Among 11 crystals that contain magnesium, one is sought whose band gap lies within 0.10 eV of 5.64 eV. Each candidate is calculated in turn with PBE0 in the unnamed plane-wave code. No relaxation was performed at this stage. The structures had already been relaxed with PBE.

Below is the known mean atomic mass of every candidate.

| candidate | mean atomic mass (u) |
|---|---|
| MgSe (rock salt) | 51.64 |
| MgCoO2 (Pmn2_1) | 28.81 |
| MgS2 (R-3m) | 29.48 |
| Mg2CdO3 (P-3m1) | 34.84 |
| Mg2ZnO3 (P-3m1) | 27.00 |
| MgS (rock salt) | 28.18 |
| Sr2MgWO6 (I4/m) | 47.94 |
| MgTiO3 (R-3) | 24.03 |
| Mg2SiO4 (spinel) | 20.10 |
| MgO (rock salt) | 20.15 |
| Mg3ZnO4 (R-3m) | 25.29 |

For crystals that contain magnesium, previous results show that the band gap is mostly smaller where the mean atomic mass is higher. The next candidate is chosen with this in mind.

1. The search starts with MgTiO3, which gives 6.01 eV.
2. Above target. Next: Mg2ZnO3, higher mean atomic mass (27.00 u). Result: 5.39 eV.
3. A straight line through the last two results puts the target at a mean atomic mass of about 25.80 u. Of the remaining candidates, Mg3ZnO4 (25.29 u) comes nearest, and it gives 5.60 eV.

This crystal is therefore the one sought, and no further candidates are examined.